WMoTe3S (P3m1): finding the right strain along [11-20] under uniaxial stress for a target effective hole mass

What strain along [11-20] under uniaxial stress puts the effective hole mass of WMoTe3S (P3m1) at 1.16 mₑ? Within 0.01 mₑ is good enough. We try settings one by one with LDA in SIESTA 5.4.2. Structures first, then these numbers. The structures were relaxed with rev-vdW-DF2. We can't pick any setting we like. We can run at -2, -1, 0 and +1 %, and only there.

We start at -2 %. That gives 1.25 mₑ.

The first run used the extreme setting. Its value came out too high. That leaves one direction. We try -1 % and get 1.16 mₑ. This one is within the tolerance. So we are finished. It took two runs.